The search covers 8 crystals of space group R3m, with the goal of an elastic constant C44 of 28 GPa within 1 GPa. One candidate at a time is calculated with PET-OMat-S, run in UPET 0.3.1. The table below gives the mean nearest-neighbour distance of each candidate, taken from earlier calculations.

```
candidate     mean nearest-neighbour distance (Å)
Al4SbAs2P                                   2.473
Al2NiCu4                                    2.527
Sn4Se3S5                                    2.639
NiGeTeS                                     2.542
Al2CoCu                                     2.494
Co2Ni2Pt                                    2.492
SrTiNi2Sb2                                  2.563
Al3Ga2Sb3As2                                2.577
```

Among crystals of space group R3m, a larger mean nearest-neighbour distance has mostly gone together with a lower elastic constant C44 in earlier results, and the search uses this as a guide.

The first calculation, for Al2CoCu, yields an elastic constant C44 of 58 GPa. The value is above the target. The next candidate therefore has a larger mean nearest-neighbour distance: Al3Ga2Sb3As2, at 2.577 Å, gives 28 GPa. The result falls within the tolerance, so this crystal is the one sought, found after two runs.